This search goes through 11 crystals that contain phosphorus to find one with a transverse speed of sound of 2.251 km/s within 0.080 km/s. The calculations use PBEsol+D3(BJ) in SIESTA 5.4.2, one crystal at a time.

The mean atomic mass of each candidate is already known and is listed in the following table.

```
candidate,mean atomic mass (u)
In2AsP (P-4m2),83.9
In3AsPN (Imm2),77.4
Al2PN (P3m1),24.7
In3As2P (Imm2),87.5
Ga3As2P (P3m1),65.0
GaInAsP (Pmm2),72.6
In3BP4 (P-43m),59.9
AlIn5P6 (P3m1),65.6
AlGaPN (R3m),35.4
Al3P2N (P3m1),26.2
AlInP2 (P3m1),50.9
```

The choice of candidates is guided by earlier results for crystals that contain phosphorus, in which a higher mean atomic mass mostly came with a lower transverse speed of sound.

We start with In2AsP, which gives 2.357 km/s.

This is too high, so a crystal with a higher mean atomic mass is next: In3As2P, whose mean atomic mass is 87.5 u. It gives 2.288 km/s.

This crystal is the one sought, and the search ends with two runs in total.